For In2Cu (antifluorite), we look for the strain along [001] under uniaxial stress that brings the volume per atom to 21.49 Å³, allowing a deviation of 0.01 Å³, and we do so by running PET-OMat-S calculations in UPET. The only settings at which we can run the calculation are -0.8, 0, +0.8 and +1.6 %.

At 0 %, the first calculation gives a value of 21.54 Å³.

To correct a value that is too high, we use the fact that stretching a crystal usually gives it more volume. It points to -0.8 % as the next setting, for which we find 21.49 Å³.

The result therefore lies close enough to the target of 21.49 Å³, and we stop after two runs.